## Notes on biaxial strain in the (001) plane and the target density of states near the Fermi level of InAgSe2 (P4/nmm)

Goal for InAgSe2 (P4/nmm): find the biaxial strain in the (001) plane that gives a density of states near the Fermi level of 0.26 states/eV per atom, to within 0.01 states/eV per atom. Runs are done in SIESTA at the RPBE level. All calculations start from structures relaxed with PBEsol. Runs can be done only at -3, -1.5, 0, +1.5 and +3 %.

Beginning with 0 %, the value comes out at 0.28 states/eV per atom. The value is above the target. To learn the direction, +1.5 % is tried next and gives 0.30 states/eV per atom.

Straight-line estimate: −1.5 %. The run at −1.5 %, nearest to it, yields 0.26 states/eV per atom. That is within the tolerance of the target, so the search stops here.